The aim is to find the pressure at which Al2Ga2Se3S (P3m1) has a mean nearest-neighbour distance of 2.4008 Å, to within 0.0020 Å. Each run uses r2SCAN+D3(BJ) in VASP. Only the settings 0, 1, 2, 3 and 4 GPa can be computed.

At 0 GPa, the starting point, the result is 2.4169 Å.

The value so far is too high. Since pressure usually brings the atoms closer together, the next setting is 2 GPa. It gives 2.3996 Å.

With the target at 2.4008 Å, the result falls within the tolerance. The search therefore stops.